### Searching crystals of three elements for a given mean nearest-neighbour distance

Which of 9 crystals of three elements has a mean nearest-neighbour distance of 1.9356 Å, within 0.0300 Å? I calculate the mean nearest-neighbour distance with rev-vdW-DF2 in VASP 6.6.1, one candidate at a time.

The mean atomic mass is known for all candidates. The table below shows it.

```
candidate  structure  mean atomic mass (u)
GeTe3O            Cm                 94.29
ReMo3Te8        Imm2                124.57
ZnNiO4          Amm2                 31.34
Ca2SiO4       I4/mmm                 24.61
V4Te7Se         P3m1                 97.99
ZrSnCl6        P-31m                 52.83
MgGeN2          P3m1                 31.24
ZnSnTe2          R3m                109.82
GeTeSe         P-3m1                 93.07
```

Earlier results for crystals of three elements show that those with a higher mean atomic mass mostly have a larger mean nearest-neighbour distance. I use this to choose the next candidate.

The first candidate is ReMo3Te8, and its mean nearest-neighbour distance comes out as 2.7145 Å.

This is too high, so I take a crystal with a lower mean atomic mass next: ZrSnCl6, whose mean atomic mass is 52.83 u. It gives 2.5329 Å.

Too high. The next candidate should have a lower mean atomic mass, so I pick Ca2SiO4 (24.61 u), which gives 1.9431 Å.

That fits 1.9356 Å within the tolerance, and the search ends after three runs.